# The minimum direct gap of crystals of two elements and how to select by it

We want to find, among 10 crystals of two elements, a crystal with a minimum direct gap of 4.007 eV, allowing 0.100 eV either way. The minimum direct gap is calculated one candidate after another with HLE16 in VASP 6.6.1. The crystal structures used here had been relaxed beforehand with another method, r2SCAN. For each candidate we already know the mean atomic mass, as shown in the following table.

```
candidate	structure	mean atomic mass (u)
SiC	P6_3mc	20
SnS2	Fd-3m	61
Ga2O3	R-3c	37
BaSe3	P-42_1m	94
InN	wurtzite	64
Ta2S5	C2/c	75
CdS	wurtzite	72
ZnSe	zinc blende	72
In2O3	R-3c	56
GaP	zinc blende	50
```

Earlier results for crystals of two elements show that mean atomic mass and minimum direct gap mostly move in opposite directions, so that a higher mean atomic mass tends to go with a smaller value of minimum direct gap. We use this to guide the choice among the candidates.

1. For InN, our first candidate, the result is 0.617 eV.
2. The value lies below the target, so the next candidate should have a lower mean atomic mass. We take SiC, with 20 u, and obtain 4.076 eV.

The result meets the condition, so this is the crystal sought, found after two runs.